Find the biaxial strain in the (001) plane at which HgSn2Pb2Te5 (P4mm) has a density of 7.666 g/cm³, within 0.020 g/cm³. The runs use r2SCAN in VASP. We may compute the crystal at -1, 0, +1 and +2 % and at no other setting.

At +2 %, the first run gives 7.517 g/cm³. So far the result is too low, and stretching a crystal usually lowers its density. This points to +1 %, which gives 7.655 g/cm³. This matches 7.666 g/cm³ within the tolerance, which ends the search.